## Which of the silver vacancies has the wanted defect formation energy?

The aim is to find, among 11 silver vacancies, a crystal whose defect formation energy is 0.968 eV within 0.070 eV. We calculate one candidate after another, using r2SCAN in the unnamed plane-wave code. The following table summarises what earlier calculations tell us about the outward shift of the neighbours of each candidate.

| candidate | crystal structure | defect | mean outward shift of neighbours (Å) |
|---|---|---|---|
| BaGa6Ag | P4/mmm | Ag vacancy, cell of 31 atoms | −0.21 |
| In4CuAg | I422 | Ag vacancy, cell of 23 atoms | −0.11 |
| Na3Ag2Cl5 | Immm | Ag vacancy, cell of 29 atoms | 0.15 |
| BaAgBi | P6_3/mmc | Ag vacancy, cell of 23 atoms | −0.05 |
| ScZrAgS4 | Imma | Ag vacancy, cell of 27 atoms | −0.04 |
| AgHgAsS3 | Cc | Ag vacancy, cell of 35 atoms | 0.13 |
| Ag | fcc | Ag vacancy, cell of 26 atoms | −0.03 |
| RbAgF3 | cubic perovskite | Ag vacancy, cell of 34 atoms | 0.21 |
| Ag2Te | P2_1/c | Ag vacancy (8-fold site), cell of 23 atoms | −0.03 |
| Ag2ReTcO8 | I-4 | Ag vacancy (site 1 of 2), cell of 23 atoms | 0.10 |
| Ag4SnBi | F-43m | Ag vacancy, cell of 23 atoms | −0.09 |

Earlier results for silver vacancies show that those with a larger outward shift of the neighbours mostly have a higher defect formation energy, and we use this to guide the choice.

For the first candidate, the Ag vacancy in Ag2ReTcO8, the calculation gives 1.916 eV. Too high, so we move to a smaller outward shift of the neighbours and try the Ag vacancy in Ag4SnBi (−0.09 Å). Its result is 0.458 eV. Too low, so we move to a larger outward shift of the neighbours and try the Ag vacancy in Ag (−0.03 Å). Its result is 0.946 eV. With this result inside the tolerance, the search has found its crystal after three runs.